**Setting the band gap of MgTe (wurtzite) through adjustment of the strain along [0001] under uniaxial stress**

Using GPAW 26.7.0 with GLLB-SC, a series of runs is made to locate the strain along [0001] under uniaxial stress at which the band gap of MgTe (wurtzite) matches 4.328 eV to within 0.008 eV. The geometries used here are not relaxed with the same method as the properties. They come from an earlier relaxation with PBE. Runs may be carried out at 0, +0.8, +1.6 and +2.4 %, and at no other settings.

At 0 %, the starting point, the result is 4.429 eV. The first run was made at one end of the range of settings, and its value came out too high. Only settings on one side of it therefore remain, so +1.6 % was run next, giving 4.324 eV. The target is reached to within tolerance, and the search ends. Interpolation between the results puts the setting for exactly 4.328 eV at approximately +1.539 %.